The Young's modulus across crystals of space group Cmmm: a search for a set value

Which of 14 crystals of space group Cmmm has a Young's modulus of 98.1 GPa, within 10.0 GPa, is determined by calculating the Young's modulus of one candidate at a time with SevenNet-l3i5 in SevenNet 0.13.0.

The table below lists the volume per atom of each candidate, taken from earlier calculations.

| candidate | volume per atom (Å³) |
|---|---|
| Mn3Zn4Pt | 13.9 |
| CrCuF4 | 13.2 |
| Hf2AlB2 | 13.3 |
| Mg2ZnSnO4 | 11.7 |
| BaSrHf2O6 | 14.5 |
| HfSiO4 | 10.3 |
| TaW5 | 16.4 |
| Zr2NbSiO8 | 11.6 |
| TiSiO4 | 9.3 |
| ZrHf2SnO8 | 12.9 |
| CoAg | 14.5 |
| Zr2TiSiO8 | 11.3 |
| ZrTeO4 | 14.0 |
| ZrSiO4 | 10.7 |

The selection relies on a trend seen in earlier results for crystals of space group Cmmm: a larger volume per atom mostly accompanies a lower Young's modulus. The first candidate is CrCuF4, with a calculated Young's modulus of 33.5 GPa. With the value too low, the next choice is Mg2ZnSnO4, whose volume per atom of 11.7 Å³ is smaller. The calculation gives 93.5 GPa. The result agrees with the target of 98.1 GPa within the tolerance, and this crystal is therefore the one that was sought.